The question here is which of 10 crystals that contain aluminium has an effective electron mass of 0.71 mₑ, to within 0.02 mₑ. We calculate the effective electron mass for one candidate at a time with r2SCAN in VASP 6.6.1.

Earlier calculations provide the band gap for every candidate, shown here.

<table>
<tr><th>candidate</th><th>structure</th><th>band gap (eV)</th></tr>
<tr><td>LiZr2AlO6</td><td>Pmm2</td><td>2.79</td></tr>
<tr><td>AlGaAg2Te4</td><td>I-4</td><td>1.14</td></tr>
<tr><td>ScAl2BiO6</td><td>R3</td><td>3.46</td></tr>
<tr><td>AlGaSbP</td><td>Cm</td><td>0.59</td></tr>
<tr><td>LaNb2AlO8</td><td>Cm</td><td>3.40</td></tr>
<tr><td>AlInB2P4</td><td>Amm2</td><td>0.66</td></tr>
<tr><td>AlInCdO4</td><td>R3m</td><td>1.51</td></tr>
<tr><td>Sc3Al2InN6</td><td>P1</td><td>1.86</td></tr>
<tr><td>Al2GaInN4</td><td>P3m1</td><td>1.51</td></tr>
<tr><td>AlGaInAs3</td><td>Cm</td><td>1.04</td></tr>
</table>

Earlier results for crystals that contain aluminium show that those with a larger band gap mostly have a larger effective electron mass, which guides the choice. A first calculation, for AlGaAg2Te4, yields an effective electron mass of 0.11 mₑ. The value falls short of the target, which points to a larger band gap. The next candidate is LiZr2AlO6, with 2.79 eV, giving 0.57 mₑ. From a straight line through the last two results, the band gap we want is about 3.29 eV. The nearest remaining candidate is LaNb2AlO8 (3.40 eV), giving 1.27 mₑ. Across three runs, nothing turned up. The results and the search rule together point to a band gap somewhere between 2.79 eV and 3.40 eV, and no remaining candidate has a value there. Of those calculated, LiZr2AlO6 came closest, with 0.57 mₑ.